Calculations at the r2SCAN+D3(BJ)-ATM level with the unnamed code were used to find the biaxial strain in the (0001) plane for which the volume per atom of Li3LaBi2 (P-3m1) equals 23.31 Å³ to within 0.07 Å³. Runs can be performed only at the settings -2, -1, 0, +1 and +2 %, and no intermediate values are accessible.

The search was started at 0 %, where 24.08 Å³ was found. The value obtained so far was too high. Since stretching a crystal usually gives it more volume, the search moved to -1 %, which gave 23.71 Å³. Linear estimation from the last two runs gives approximately -2.1 %. The calculation was therefore performed at -2 %, the nearest setting available, and gave 23.35 Å³. With this value, the target is reproduced within the tolerance, and the search was terminated.